Which of these 14 crystals that contain indium has a minimum direct gap of 2.042 eV, to within 0.090 eV? To find out, we calculate the minimum direct gap for one candidate at a time, using r2SCAN in the unnamed code. These calculations did not relax the structures themselves. The structures had already been relaxed with PBE.

The following table gives the mean atomic mass of each candidate. These values are known before the search begins.

```
candidate    structure  mean atomic mass (u)
Al3In2As5           C2                 68.52
AlGaInN3            Cm                 42.26
GaInO3              Cm                 46.51
Al3In2BN6           Cm                 33.79
GaIn5P6             Cm                 69.14
AlGaIn5N7          R3m                 54.92
YGaIn2O6            R3                 48.43
Y2AlGa2InN6         P1                 45.26
GaIn4P5            R3m                 68.39
Ga2InAs3          Imm2                 79.84
Al2Ga3InN6          Cm                 38.50
AlIn2N3           P3m1                 49.77
AlIn2Sb3          P3m1                103.65
Ga5InAs3P3        P31m                 65.09
```

Earlier calculations on crystals that contain indium show a trend that guides our choice: crystals of this kind with a higher mean atomic mass mostly have a smaller minimum direct gap. First we take GaInO3, for which the minimum direct gap is 1.743 eV. Too low, so next comes Al2Ga3InN6 with a lower mean atomic mass of 38.50 u, giving 2.076 eV. We can stop here: this crystal meets the target of 2.042 eV.